For ZnO2 (Pa-3), the biaxial strain in the (001) plane is sought at which the mean nearest-neighbour distance amounts to 1.69 Å, with a tolerance of 0.01 Å. Calculations with r2SCAN in the unnamed plane-wave code serve to find it. The settings open to calculation are restricted to -4.5, -3, -1.5 and 0 %.

At -1.5 %, the first run yields 1.67 Å. Because the current result is too low and stretching a crystal usually moves its atoms apart, the search proceeds to 0 %. The value found there is 1.69 Å. Since this falls within the tolerance, the search is complete, two runs having been made.